Among 14 crystals of two elements, a crystal with a density of 5.4 g/cm³ within 0.4 g/cm³ is sought. The candidates are calculated one after another with LDA in VASP. For all candidates the mean atomic mass is available beforehand, as given below.

| candidate | mean atomic mass (u) |
|---|---|
| ScSe (rock salt) | 61.96 |
| Cr2Al (I4/mmm) | 43.66 |
| BeS (zinc blende) | 20.54 |
| La2Se3 (P-3m1) | 102.95 |
| NiRu5 (P-6m2) | 94.01 |
| Li3Sb (P6_3/mmc) | 35.65 |
| Nb2S5 (I4/mmm) | 49.44 |
| PbO (P4/nmm) | 111.60 |
| MnS2 (Pa-3) | 39.69 |
| V2N (I4_1/amd) | 38.63 |
| HgTe (wurtzite) | 164.09 |
| HfNi5 (F-43m) | 78.66 |
| FeAs (zinc blende) | 65.38 |
| InPt3 (Cu3Au type) | 175.01 |

Among crystals of two elements, a higher mean atomic mass has been found in earlier results to go mostly with a higher density, and the selection was guided accordingly.

The search is begun with Nb2S5, giving 2.5 g/cm³.

The value is too low, and HfNi5, having a higher mean atomic mass of 78.66 u, is therefore examined. It gives 11.3 g/cm³.

Linear estimation based on the previous two results points to a mean atomic mass of about 59.07 u. Accordingly, ScSe, with 61.96 u, is calculated next, giving 5.4 g/cm³.

This crystal is therefore the one that was sought, and the search was concluded after three runs.